Calculations with PBE, run in the unnamed plane-wave code, can tell us at which biaxial strain in the (001) plane the in-plane stress of ZnCd3O4 (P-43m) comes to 0.53 GPa, within a tolerance of 0.05 GPa. Only the following settings can be computed: -1, -0.5, +0.5 and +1 %.

At -0.5 %, the starting point, the result is -0.28 GPa.

The value so far is too low. Since more stretching needs more tensile stress, the next setting to try is +1 %, on the side this points to. It gives 0.51 GPa. This is close enough to the target of 0.53 GPa, so the search stops after two runs.